We search for the pressure at which the lattice parameter c of LiZr2Hf (Pmm2) equals 5.5405 Å within 0.0100 Å, using CHGNet 0.3.0 in the chgnet package. Runs can only be done at 0, 1.5, 3 and 4.5 GPa. Nothing in between is available.

At 3 GPa, the first calculation yields 5.4447 Å. So far the result is too low. It is known that pressure usually shortens the lattice parameters. This points to 0 GPa as the next setting, and it gives 5.5430 Å. This lies within the tolerance, and the search ends.